A search by minimum direct gap among crystals that contain oxygen

Among 11 crystals that contain oxygen, we look for one that reaches a minimum direct gap of 4.73 eV, within 0.10 eV, calculating each candidate with HSE06 in VASP 6.6.1. We use crystal structures that r2SCAN relaxed beforehand. We start from the mean atomic mass of each candidate, which the table gives:

| candidate | structure | mean atomic mass (u) |
|---|---|---|
| Ca3MgO4 | Cmmm | 26.1 |
| MgCdSnO3 | Pmm2 | 50.6 |
| Sr3Zr2SnO9 | P4/mmm | 47.2 |
| NaLaTi2O6 | Fm-3m | 35.4 |
| Bi2O3 | P2_1/c | 93.2 |
| Tl3Cu5O4 | C2 | 82.9 |
| ScTaPb2O6 | P4/mmm | 73.6 |
| Ti2GePbO6 | P4mm | 47.2 |
| In4AgAu3O8 | Imm2 | 80.4 |
| MgTiO3 | R-3 | 24.0 |
| SrO2 | Cmcm | 39.9 |

The choice follows a trend from earlier results for crystals that contain oxygen: those with a higher mean atomic mass mostly have a smaller minimum direct gap.

The search starts with ScTaPb2O6, whose minimum direct gap comes out as 3.17 eV. Too low, so we pick a crystal with a lower mean atomic mass, namely MgCdSnO3 at 50.6 u. It yields 1.64 eV. The value for MgCdSnO3 moves the wrong way. Clearly the mean atomic mass is not all that counts. A lower mean atomic mass should raise the value, so we try MgTiO3 (24.0 u) and find 5.27 eV. A linear estimate from the last two results points to a mean atomic mass near 28.0 u. The closest remaining candidate is Ca3MgO4 (26.1 u), which yields 5.64 eV. Here the rule of thumb fails: Ca3MgO4 moves away from the target, which shows that the mean atomic mass is only part of the picture. Since the value is too high, we choose SrO2, with a higher mean atomic mass of 39.9 u. The calculation gives 4.79 eV. This value meets the target of 4.73 eV, so the search has found its crystal.